Tuning the volume per atom of CsKGe2Br6 (Pm) by strain along [100] under uniaxial stress

The aim is to find the strain along [100] under uniaxial stress that brings the volume per atom of CsKGe2Br6 (Pm) to 34.67 Å³, to within 0.02 Å³. Each run is a calculation with r2SCAN+D3(BJ) in VASP 6.6.1. Calculations are available only at -3, -2, -1 and 0 %.

The search begins at 0 %, which gives 34.97 Å³.

The value found up to this point is too high. Stretching a crystal usually gives it more volume, so the search moves to −1 %, where the result is 34.81 Å³.

On a straight line through the last two runs, the target falls at roughly −1.9 %. The next run is therefore at −2 %, which gives 34.68 Å³.

That is within the tolerance: −2 % gives 34.68 Å³. In all, three runs were needed.